Setting the biaxial strain in the (0001) plane to match a wanted density for GeTe (R3m)

At what biaxial strain in the (0001) plane does GeTe (R3m) reach a density of 5.890 g/cm³, to within 0.010 g/cm³? To find out, we run PBE calculations in GPAW at several settings. Calculations are possible at -2, -1, 0, +1 and +2 %, and at no other settings.

The first run, at 0 %, gives 5.957 g/cm³. The current result is too high. It is known that stretching a crystal usually lowers its density, so the search continues with +1 %. This gives 5.896 g/cm³. This is within the tolerance of the target, so the search stops here.